### Finding the biaxial strain in the plane normal to [111] that gives TiC (rock salt) a wanted pressure

Here we search for the biaxial strain in the plane normal to [111] that gives TiC (rock salt) a pressure of 8.7 GPa, within 0.4 GPa, using r2SCAN in the unnamed code. Keep in mind that runs can be done at -2.5, -2.08, -1.67, -1.25, -0.83 and -0.42 % and nowhere in between.

The search begins at -2.5 %, which gives 10.5 GPa.
So far the result is too high. We know that stretching a crystal lowers the pressure in it, so we move to -2.08 % and get 8.6 GPa.
The result is within the tolerance, so no more runs are needed. The search took two runs.
Between the runs, exactly 8.7 GPa would lie at about -2.102 %, by interpolation.